To find the biaxial strain in the (0001) plane at which GaIn3Se3S (P3m1) attains a minimum direct gap of 0.46 eV, within 0.04 eV, we performed a series of r2SCAN calculations with VASP 6.6.1. The crystal structures used in these calculations had been relaxed beforehand with PBE+D3(BJ). Since runs are possible only at -2.4, -1.2, 0, +1.2 and +2.4 %, the answer is restricted to these values.

Starting at -2.4 %, we obtain 1.35 eV. With the first run at the edge of the range giving too high a value, the search could continue in one direction only, and the run at -1.2 % then gave 1.13 eV. A straight line through the last two results reaches the target at about +2.5 %. The nearest available setting is +2.4 %, which gives 0.46 eV. This is close enough to the target of 0.46 eV to fall within the tolerance, which ended the search.

The runs described above are summarized in the following table in the sequence in which they were made.

| strain (%) | minimum direct gap (eV) |
|---|---|
| -2.4 | 1.35 |
| -1.2 | 1.13 |
| 2.4 | 0.46 |